Sought: the biaxial strain in the (010) plane that gives NiPtSi2 (Pmc2_1) a volume per atom of 14.01 Å³, within 0.01 Å³. All runs were made with CHGNet 0.3.0 in the chgnet package. No settings other than 0, +0.8, +1.6 and +2.4 % were considered in the calculations.

A first run is made at 0 %. It gives 13.88 Å³.

The next run used +0.8 %, which gave 13.94 Å³. This setting was chosen on the side indicated by physics, since stretching a crystal usually gives it more volume and the preceding value was too low.

The last two runs, joined by a straight line, place the target at about +1.73 %. At +1.6 %, the nearest setting available, 14.01 Å³ is obtained.

The target 14.01 Å³ is thereby reached within the tolerance, and no further runs were made.